Using PBE in the unnamed plane-wave code, I search for the strain along [010] under uniaxial stress that gives Ta2O5 (Cmmm) a uniaxial stress of 4.76 GPa, with a tolerance of 0.50 GPa. The workflow only runs at a fixed set of settings, so I can choose among -2, -1, +1 and +2 % and no other values.

Starting at -2 %, I get -5.38 GPa.

The value so far is too low. Since more stretching needs more tensile stress, I moved to -1 %, which gave -2.62 GPa.

A linear estimate from the last two runs puts the target near +1.7 %, so I run at +2 %, the closest setting available. It gives 4.73 GPa.

That is within the tolerance, so the search stops here.